## Locating the pressure that yields a desired lattice parameter c for CoNi2B3 (C2/m)

This section locates the pressure at which the calculated lattice parameter c of CoNi2B3 (C2/m) equals 8.898 Å, within 0.003 Å. All runs use r2SCAN in VASP. The accessible settings are restricted to 0, 1.5, 3 and 6 GPa.

The first run, at 6 GPa, gives 8.854 Å.

The value obtained so far is too low. It is known that pressure usually shortens the lattice parameters, so the search moves to 3 GPa and obtains 8.883 Å.

A straight line through the last two runs reaches the target at about 1.4 GPa. The nearest available setting, 1.5 GPa, gives 8.897 Å.

This value falls inside the tolerance, which concludes the search.